# Pressure as a control on the mean nearest-neighbour distance of CaMn2AsP (P3m1)

For CaMn2AsP (P3m1), we search for the pressure that yields a mean nearest-neighbour distance of 2.51 Å within 0.01 Å, running PBE calculations in SIESTA 5.4.2. We restrict the runs to 0, 2, 4 and 8 GPa, and no intermediate settings are computed.

We begin at 2 GPa and obtain 2.48 Å. The search now has a value that is too low. Because pressure usually brings the atoms closer together, it turns to 0 GPa, and this run produces 2.50 Å. This meets the target of 2.51 Å within the tolerance, so no further runs are needed.